To find a crystal among 14 crystals of 5 elements whose band gap equals 3.155 eV within 0.100 eV, we calculated the band gap candidate by candidate using PBEsol in VASP.

For all candidates, the mean atomic mass is available in advance and is summarized below.

| candidate | mean atomic mass (u) |
|---|---|
| Sr3TaIn3Si2O14 (P321) | 46 |
| YSc3Ga3In2P9 (P31m) | 52 |
| Au2SeC2SN2 (Pm) | 70 |
| HfTaNbVC4 (R3m) | 69 |
| Gd2Bi4IClO8 (I4/mmm) | 90 |
| Mg3Zn3Hg4Te6S4 (Pm) | 98 |
| KBaNbSnO6 (F-43m) | 48 |
| BaScAlB2O7 (R3) | 29 |
| YSc2Ga4InN8 (I-4m2) | 43 |
| Mg2Zn2Cd4Te5Se3 (Pm) | 94 |
| HfTiTaRuO8 (P-1) | 53 |
| Y2Al3GaIn2O12 (R3) | 38 |
| Cu2HgPbSeS3 (Cm) | 89 |
| WMoSbAsP2 (Pm) | 90 |

Among crystals of 5 elements, earlier results indicate that a higher mean atomic mass is mostly accompanied by a smaller band gap. This relation was used to select the next candidate.

We began with Cu2HgPbSeS3, for which the calculation yields 0.000 eV.

This is below the target, so we turned to a crystal with a lower mean atomic mass, namely YSc2Ga4InN8 (43 u), which gives 1.456 eV.

As the value lies below the target, the search continued with BaScAlB2O7, which has a lower mean atomic mass of 29 u and gives 4.580 eV.

Going by a linear estimate through the last two results, the target lies at a mean atomic mass near 35 u. Among the remaining crystals, Y2Al3GaIn2O12 is closest with 38 u, and it gives 3.155 eV.

The crystal thus meets the target of 3.155 eV within the tolerance and is the one the search was aimed at.